Target: a formation energy of −2.25 eV/atom, within 0.10 eV/atom, among 10 crystals that contain germanium. Candidates were calculated one by one with PBE in CP2K.

Earlier calculations give the volume per atom of each candidate:

```
candidate           volume per atom (Å³)
Re6GePbC2 (P4/mmm)                14.142
ZrHfGe2O8 (I-4m2)                 11.995
TaW2SiGe5 (Cm)                    15.596
ZrGe3O8 (C222)                    12.036
Ti2TaNi3Ge3 (Amm2)                14.235
PtWGe2 (Heusler)                  15.542
Ge3Sn2Pb3 (P3m1)                  34.529
HfSi2GeO8 (Cmm2)                   9.626
Li4SiGeO6 (Cm)                    10.583
SiGe7 (C2/m)                      23.641
```

For crystals that contain germanium, earlier results show that a larger volume per atom mostly goes with a higher formation energy. The choice of candidate follows this.

First up is Ti2TaNi3Ge3: its formation energy comes out at −0.54 eV/atom.

Too high. A smaller volume per atom should help, so Li4SiGeO6 (10.583 Å³) comes next, giving −2.23 eV/atom.

This is the crystal sought, so the search ends here.